For MoSiC (I4mm), we look for the biaxial strain in the (001) plane at which the density comes to 6.00 g/cm³, within 0.01 g/cm³. Each run is a calculation with PET-MAD-S 1.6 in UPET. Calculations are available only at the following settings: 0, +1, +2 and +3 %.

The search begins at 0 %, where the result is 6.09 g/cm³.

The value so far is too high. Since stretching a crystal usually lowers its density, the next setting should lie on the side this indicates, so we try +1 %. It gives 6.00 g/cm³. With this, the target of 6.00 g/cm³ is met within the tolerance, and the search is complete.